The pressure at which InCuAg2 (P3m1) attains a lattice parameter a of 2.966 Å, within 0.008 Å, is sought through calculations with PET-MAD-S 1.6 in UPET 0.3.1. Results are available solely for 0, 4, 8, 12 and 16 GPa.

Initially, at 0 GPa, the value is 3.015 Å. The result is too high, and because pressure usually shortens the lattice parameters, the correction points toward 8 GPa. The run there gives 2.919 Å.

By a straight line through the two latest runs, the target lies at about 4.1 GPa, so 4 GPa is next, giving 2.961 Å. This is within the tolerance of the target, and the search ends.